The exercise asked which of 9 films that contain nitrogen had a work function of 3.777 eV, within 0.060 eV. The work function was calculated with RPBE in SIESTA, one candidate at a time. The mean nearest-neighbour distance of each candidate was already known from earlier calculations and is listed below.

```
candidate      crystal structure                    film  mean nearest-neighbour distance (Å)
MoN(101)                       –  8 Å, Mo at the surface                                1.973
TiMo2N3(101)                   –  8 Å, Ti at the surface                                1.970
Ti7C2N5(001)                C2/m                  13.2 Å                                2.056
ZrN(001)               rock salt                  11.5 Å                                2.265
WMo2N3(101)                    –   8 Å, W at the surface                                1.975
VN(10-10)              NiAs type                   9.5 Å                                2.035
TiMoN2(11-20)              P-6m2                   5.2 Å                                1.989
Ti2N(001)                 rutile                   6.1 Å                                1.998
VMo2N3(101)                    –   8 Å, V at the surface                                1.938
```

Among films that contain nitrogen, earlier results showed that the work function was mostly smaller where the mean nearest-neighbour distance was larger. The search followed this trend.

The search started with TiMo2N3(101). Its work function was 3.234 eV.

The value lay below the target, so the search moved to a smaller mean nearest-neighbour distance. For VMo2N3(101), with 1.938 Å, the calculation gave 3.755 eV.

With the value inside the tolerance around the target of 3.777 eV, this crystal was the answer, found after two runs.